This work finds, by EAM calculations with LAMMPS 22 Jul 2025, the biaxial strain in the (001) plane for which the mean nearest-neighbour distance of Al4Cu15 (P4/mmm) equals 2.48 Å to within 0.01 Å. Within this study, simulations are restricted to -3, -2, -1 and 0 %.

Initially, at 0 %, the value is 2.53 Å. Physical reasoning sets the next step: stretching a crystal usually moves its atoms apart. As the value is too high, the search continues at −1 % and obtains 2.51 Å.

Moving further in the same direction, we run at −2 % and obtain 2.50 Å. Still short of the target after a step in the right direction, the search continues at −3 %, yielding 2.48 Å. This lies within the tolerance of the target, so the search ends after four runs.